## A wanted density for LaZn2PC (P4mm) by adjusting the share of P replaced by As

Sought: the share of P replaced by As that brings the density of LaZn2PC (P4mm) to 5.944 g/cm³, within 0.020 g/cm³. Each run uses MACE-MPA-0 in MACE. Only the settings 0, 25, 50, 75 and 100 % are available for calculation, and no values in between can be run.

First, 25 %: the run gives 5.819 g/cm³. Too low, but the direction is not yet clear from a single run. A second run at 0 % gives 5.681 g/cm³.

Drawing a straight line through the last two results puts the target near 48 %. The run at 50 %, the nearest setting, gives 5.940 g/cm³. That result is within the tolerance, and the search stops after three runs.